The task is to find which of 12 crystals of space group P3m1 has a band gap of 2.71 eV, within 0.08 eV. Single-candidate runs with HSE06@PBE in GPAW are used. The crystal structures were relaxed beforehand with r2SCAN.

The mean atomic mass of each candidate is already known:

```
candidate	mean atomic mass (u)
MgZn4O5	36.6
HgPbSe2	141.4
Zn5SnTe6	100.9
MgCd7Se2S6	72.6
AlB2N3	15.1
GaB2PN2	25.1
Cd3SeS2	80.1
HgPbTeSe	153.6
NaAgBr2	72.7
Al2BP3	26.3
Zn2Pb2SeS3	90.0
BePbS2	70.1
```

Earlier results for crystals of space group P3m1 show that those with a higher mean atomic mass mostly have a smaller band gap. This guides the choice of candidates.

BePbS2 is taken first. Result: 1.39 eV. Since the result falls short of the target, the search turns to AlB2N3, whose mean atomic mass is lower, at 15.1 u. Its result is 4.48 eV. A straight line through the last two results puts the target at a mean atomic mass of about 46.6 u. Of the remaining candidates, MgZn4O5 comes nearest (36.6 u). It gives 2.76 eV. With a deviation from 2.71 eV inside the tolerance, this crystal is the one sought.